We sought the crystal among 8 crystals of space group C2 whose effective electron mass is 0.56 mₑ, within 0.02 mₑ. The effective electron mass was calculated for one candidate at a time with LDA in CP2K 2026.2. The band gap of each candidate is known from earlier calculations and is listed below.

```
candidate,band gap (eV)
YAl2Ga2InN6,1.57
Al2Ag2Se3S,1.29
Sc4N3F3,1.76
Mg2Ge2As3P,1.03
Sn2CO6,1.86
SiGe2Sn3N8,1.31
Sc3Ga2InN6,1.56
Al3Ga2InSb4P2,0.31
```

For crystals of space group C2, earlier results indicate that the effective electron mass is mostly larger where the band gap is larger. The choice of candidates follows this trend. Sc4N3F3 was calculated first and gave an effective electron mass of 1.88 mₑ. The value was too high. The next candidate, Al3Ga2InSb4P2, has a smaller band gap of 0.31 eV, and it gave 0.07 mₑ. A linear estimate from the last two results places the target near a band gap of 0.70 eV. The closest remaining candidate is Mg2Ge2As3P (1.03 eV), which gave 0.09 mₑ. The last result fell short of the target. We therefore moved to a larger band gap and calculated YAl2Ga2InN6 (1.57 eV), obtaining 0.24 mₑ. The search ended without a match. Given the results so far and the rule that guided the search, the wanted crystal should have a band gap between 1.57 eV and 1.76 eV. None of the untried candidates falls within this interval. The closest result was that of YAl2Ga2InN6, at 0.24 mₑ.